At which biaxial strain in the (0001) plane does the band gap of KCaCO3F (P-6m2) come to 6.12 eV, to within 0.01 eV? We answer this question with HSE06@PBE calculations in GPAW 26.7.0. All structures entered the calculations in the form obtained from an earlier relaxation with r2SCAN. The search is restricted to the settings at which runs can be performed, namely -2, -1, 0, +1 and +2 %.

A first calculation at 0 % gives a value of 6.18 eV. Because the value is too high and its dependence on the setting is not yet known, a second run follows at −1 %. It gives 6.21 eV. Drawing a straight line through the two most recent points, we expect the target at roughly +2.0 %. The closest setting we can use is +2 %. It gives 6.12 eV. This agrees with the target within the tolerance, and the search concludes.